Among 11 crystals that contain copper, we searched for one with a maximum zone-centre phonon frequency without LO shift of 325.1 cm⁻¹, within 10.0 cm⁻¹, calculating one candidate at a time with the chgnet package at the CHGNet 0.3.0 level.

From earlier calculations, the volume per atom is available for all candidates. These values are listed below.

<table>
<tr><th>candidate</th><th>volume per atom (Å³)</th></tr>
<tr><td>CuAu (P4/mmm)</td><td>14.968</td></tr>
<tr><td>InCu3O2 (R-3m)</td><td>14.793</td></tr>
<tr><td>Ni3Cu2SbO8 (R-3m)</td><td>10.871</td></tr>
<tr><td>Cu3Pd (Cu3Au type)</td><td>12.795</td></tr>
<tr><td>MnCuF4 (Cmmm)</td><td>12.569</td></tr>
<tr><td>LaCuMo2O6 (P4/mmm)</td><td>13.069</td></tr>
<tr><td>Cr4AlCuS8 (F-43m)</td><td>17.605</td></tr>
<tr><td>LaScCuO4 (I4mm)</td><td>12.405</td></tr>
<tr><td>Cu2Ir (CdI2 type)</td><td>13.139</td></tr>
<tr><td>MgCdCu4O6 (Cm)</td><td>12.516</td></tr>
<tr><td>CdCuO2 (P4/mmm)</td><td>11.773</td></tr>
</table>

The choice among the candidates is guided by earlier results for crystals that contain copper, in which a larger volume per atom mostly came with a lower maximum zone-centre phonon frequency without LO shift.

A first calculation for LaScCuO4 gives 751.5 cm⁻¹.

Being too high, this led us to a candidate with a larger volume per atom, namely Cr4AlCuS8 (17.605 Å³), for which the calculation gives 320.1 cm⁻¹.

The search therefore ends with this crystal, which is the one that was sought.